For Y2ZnPt (P4/mmm), the volume per atom depends on biaxial strain in the (001) plane. The aim is a value of 22.54 Å³, within 0.01 Å³. The calculations are done with SevenNet-l3i5 in SevenNet 0.13.0. The settings at which a calculation may be performed are restricted to -0.5, 0, +0.5 and +1 %.

At −0.5 %, the first run yields 22.32 Å³. So far the result was too low. It is known that stretching a crystal usually gives it more volume. That pointed to +0.5 % as the next setting. The run gave 22.47 Å³. A straight line through the last two runs reaches the target at about +0.97 %. The nearest available setting is +1 %. It gives 22.54 Å³. The target is met within the tolerance. That ends the search after three runs.

All runs are collected in the table below. The order is the order of calculation.

| strain (%) | volume per atom (Å³) |
|---|---|
| −0.5 | 22.32 |
| 0.5 | 22.47 |
| 1 | 22.54 |